**Tuning the minimum direct gap of LuYCl6 (C2) by number of layers**

The aim was to find the number of layers at which LuYCl6 (C2) attained a minimum direct gap of 4.942 eV within 0.020 eV. Calculations were performed with vdW-DF-cx in SIESTA 5.4.2. The geometries were taken from an earlier relaxation with PBE+D3(BJ). Only the settings 1, 2, 3 and 4 layers were available for the calculations.

The search began at 3 layers, which gave 4.665 eV. The result fell short of the target. Since one run could not indicate the direction, a further run followed at 2 layers, which gave 4.755 eV. The previous step moved toward the target without reaching it. A run further along, at 1 layer, yielded 4.942 eV. The target of 4.942 eV was thus met within the tolerance, and no further runs were made.

For reference, the complete set of runs is tabulated below in the order of execution.

| layers | minimum direct gap (eV) |
|---|---|
| 3 | 4.665 |
| 2 | 4.755 |
| 1 | 4.942 |